### Which number of layers puts the energy above the bulk of BiTeCl (P6_3mc) where we want it

The question is at which number of layers the energy above the bulk of BiTeCl (P6_3mc) reaches 0.35 J/m², within 0.01 J/m². I answered it with PBE+D3(BJ) calculations in VASP. The settings available are 1, 2, 3 and 4 layers. No other values can be run.

At 3 layers the result is 0.39 J/m². Too high, but a single run doesn't show the trend. A second run at 2 layers gives 0.35 J/m². That meets the target within the tolerance, and the search ends here.